Determination of the biaxial strain in the (0001) plane that gave SiC (R3m) the wanted strain normal to the plane

For SiC (R3m), the biaxial strain in the (0001) plane was sought at which the strain normal to the plane equalled -0.305 % to within 0.070 %. All runs used Tersoff in LAMMPS. Runs were possible only at -3, -1.5, +1.5 and +3 %.

Run one was done at +3 % and gave -0.627 %.

It was known that a crystal that is stretched in a plane usually gets thinner across it. As the current value was too low, the search moved to +1.5 %, which gave -0.333 %. This satisfied the target value, -0.305 %, within the tolerance. The search was stopped after two runs.